**Target density for GeO2 (P4_12_12): a scan over biaxial strain in the (001) plane**

The target is a density of 3.958 g/cm³ for GeO2 (P4_12_12), with a tolerance of 0.010 g/cm³. The setting varied is the biaxial strain in the (001) plane. Each run uses PBE+D3(BJ) in GPAW 26.7.0. Only the settings -1.2, 0, +1.2 and +2.4 % were available for the runs.

At +1.2 %, the calculation yields 3.890 g/cm³.

The result so far is too low. It is known that stretching a crystal usually lowers its density. The next run therefore uses 0 %. It gives 3.954 g/cm³. The result is within the tolerance. No further runs are needed.